### Search over pressure for a target density in Al4Te2SeS (P3m1)

The aim is to find the pressure at which the density of Al4Te2SeS (P3m1) reaches 4.110 g/cm³, within 0.030 g/cm³. This is determined by calculations with MACE-MPA-0+D3(BJ) in MACE 0.3.16. Of all conceivable settings, runs are possible only at 0, 2, 4 and 8 GPa.

The first setting tested was 2 GPa, giving 3.945 g/cm³.

Because pressure raises the density, a result that is too low indicates on which side the next setting lies. 4 GPa was therefore run, giving 4.116 g/cm³.

This is within the tolerance of the target, and the search was ended after two runs.

If exactly 4.110 g/cm³ is required, interpolation between the runs gives a setting of about 3.93 GPa.